### Finding the biaxial strain in the (001) plane at which HfGeN2O (Cc) reaches a chosen minimum direct gap

For HfGeN2O (Cc), the question is what biaxial strain in the (001) plane gives a minimum direct gap of 5.23 eV, within 0.01 eV. Runs at different settings were calculated in VASP 6.6.1 with TASK. A separate method, HSE06, was used to relax the crystal structures before these calculations were made. Calculations can only be carried out at the following settings: -1.5, -1, -0.5 and 0 %.

The first run, at 0 %, gives 5.12 eV. Since the first result was too low and it came from the setting at the very end of the range, the search had to move in the only direction left. This led to -0.5 %, which gave 5.15 eV. A straight line through the last two runs reaches the target at about -1.83 %. The nearest setting available is -1.5 %, which gives 5.23 eV. This is within the tolerance of the target, so the search ends here.